The task is to find which of 10 crystals that contain selenium has an effective electron mass of 0.173 mₑ, within 0.020 mₑ. The effective electron mass is calculated for one candidate at a time with rSCAN in GPAW. We did not relax the structures with the same method: that step was done with r2SCAN+D3(BJ).

The following table gives the minimum direct gap for each candidate, as obtained in earlier calculations.

```
candidate    structure  minimum direct gap (eV)
Ga8Te3Se3S2         Pm                      1.1
In2TeSe            R3m                      0.5
GaInSeS            R3m                      1.3
Ga2TeSe            R3m                      0.9
Al8Te3Se3S2         Pm                      1.3
Al2TeSe            R3m                      1.8
In2TeSe         P6_3mc                      0.5
SeI2            rutile                      1.1
Mo2Se3S           P3m1                      1.2
In8Te3Se3S2         Pm                      0.7
```

In earlier results for crystals that contain selenium, the effective electron mass has mostly been larger where the minimum direct gap is larger, so the minimum direct gap serves as a guide for picking candidates. First up is In2TeSe (R3m), with a result of 0.101 mₑ. The result is below the target. We move to a crystal with a larger minimum direct gap, In8Te3Se3S2 at 0.7 eV, and obtain 0.116 mₑ. Too low, so we choose a larger minimum direct gap. The next candidate is Ga2TeSe (0.9 eV), which gives 0.144 mₑ. Since the value is too low, we pick Ga8Te3Se3S2, whose minimum direct gap is larger at 1.1 eV. The calculation gives 0.185 mₑ. Its result is within the tolerance, so the search stops here with this crystal as the answer.